Here the biaxial strain in the (010) plane is varied until the mean nearest-neighbour distance of RhRu (C2) lies within 0.002 Å of 2.617 Å. Every run uses PBEsol and the program GPAW. Runs are available at -1, -0.5, 0, +0.5 and +1 % only, so the answer must be sought among these settings.

We begin at 0 % and obtain 2.637 Å.
Our value is too high at this stage. Since stretching a crystal usually moves its atoms apart, the next setting to try is -0.5 %, and it gives 2.627 Å.
The straight line through the last pair of points crosses the target at about -1.00 %, so the next run is at -1 %, the nearest setting. It yields 2.616 Å.
This lies within the tolerance, so we are finished after three runs.